The question is at which biaxial strain in the (0001) plane the minimum direct gap of Al3GaInN5 (R3m) reaches 1.208 eV, within 0.008 eV. This is answered by calculations with PW91 in SIESTA 5.4.2. Structural relaxation was done separately with PBE, and the relaxed structures were used as input. Only a fixed set of settings can be used for the runs, namely -2, -1, 0, +1 and +2 %.

At 0 %, a value of 1.321 eV is obtained.

Too high a value is obtained. To find the direction, a further run was made at -2 %, with a result of 1.208 eV. With this, the tolerance is satisfied and the search was stopped.